You vary the biaxial strain in the (001) plane for Fe14CoNi (Cmmm) until its density comes to 8.10 g/cm³ within 0.01 g/cm³. The calculations run in LAMMPS 22 Jul 2025 with EAM. You can run the calculation only at -1.5, -1, -0.5 and 0 %.

A first calculation at 0 % gives 8.00 g/cm³.

So far the result is too low. We know that stretching a crystal usually lowers its density. This tells us which side to search, and the next run uses -1 %, which gives 8.10 g/cm³.

That meets the target within the tolerance. The search ends here, after two runs.